**Search among crystals that contain phosphorus for a set band gap**

Using VASP with mBJ, candidates among 15 crystals that contain phosphorus are calculated one by one until one has a band gap of 0.997 eV, within 0.060 eV. Relaxation of the structures was done separately, with r2SCAN, before the runs listed here. Already available for all candidates is the mean atomic mass:

```
candidate      structure  mean atomic mass (u)
Al3B2P5              R3m                  25.7
Mg2GeSnAs3P           P1                  62.0
InP          zinc blende                  72.9
In3SbAsP              Pm                  95.4
AlGa4In3P8            Pm                  56.1
ZnSnAsP               Cc                  72.5
KCdP              P4/nmm                  60.8
AlP          zinc blende                  29.0
ZnGeAsP       I2_12_12_1                  61.0
AlIn4As4P             Cm                  81.7
In8Sb3As2P3           Pm                  95.4
Al8Sb6AsP           Amm2                  65.8
Al4P3N               R3m                  26.9
ZnGeAsP              P-4                  61.0
TaNb3P4               C2                  72.9
```

Earlier results for crystals that contain phosphorus show that those with a higher mean atomic mass mostly have a smaller band gap. This guides the choice.

For KCdP, taken first, the band gap is 1.798 eV. To bring the value down, AlIn4As4P is chosen (mean atomic mass 81.7 u, higher). Result: 1.020 eV. This is the crystal that was looked for, so the search stops here.